We determine the biaxial strain in the (001) plane at which the volume per atom of La2CuPdSb4 (P-4m2) reaches 24.705 Å³ to within 0.060 Å³, using PET-MAD-S 1.6 calculations in UPET 0.3.1. No settings other than -3, -1.5, 0, +1.5 and +3 % were included in the calculations.

The search begins at +3 %, where the value is 25.973 Å³. The result to date is too high. It is established that stretching a crystal usually gives it more volume, so the search continues with 0 %, for which a value of 25.292 Å³ is obtained.

A linear estimate based on the last two runs places the target near -2.6 %. The closest setting available is -3 %, which yields 24.703 Å³. Agreement with 24.705 Å³ is thus achieved within the tolerance, concluding the search after three runs.

A chronological summary of all runs discussed above is provided in the table that follows.

```
strain (%)  volume per atom (Å³)
3                         25.973
0                         25.292
-3                        24.703
```